Biaxial strain in the (001) plane as a handle on the volume per atom of Zn3CdSO3 (Pm)

The goal is a volume per atom of 14.73 Å³, within 0.02 Å³, for Zn3CdSO3 (Pm). The setting to adjust is the biaxial strain in the (001) plane, and each run uses PBEsol in the unnamed plane-wave code. For this exercise, the available settings are limited to -0.75, 0, +0.75 and +1.5 %.

We start at -0.75 % and obtain 14.63 Å³. So far the result is too low, and it is known that stretching a crystal usually gives it more volume. The search therefore continues with 0 % and obtains 14.74 Å³. This result lies within the tolerance, and the search ends here.